# Progress on finding the strain along [11-20] under uniaxial stress that gives NiO (R-3m) the wanted uniaxial stress

Our aim was to locate the strain along [11-20] under uniaxial stress at which NiO (R-3m) has a uniaxial stress of -3.247 GPa, allowing a deviation of 0.400 GPa, and we did this through a series of PBEsol calculations in VASP. Only the settings -2, -1, +1 and +2 % were available for runs, and no values between them have been computed.

Our starting point was +1 %, where the calculation gave 1.760 GPa.
The value obtained so far was too high, and since more stretching needs more tensile stress, the search moved to -1 %, which gave -1.745 GPa.
Following a straight line through the previous two results, we expected to meet the target at about -1.9 %. The closest available setting, -2 %, gave -3.517 GPa.
Since this is within the tolerance, the search was complete.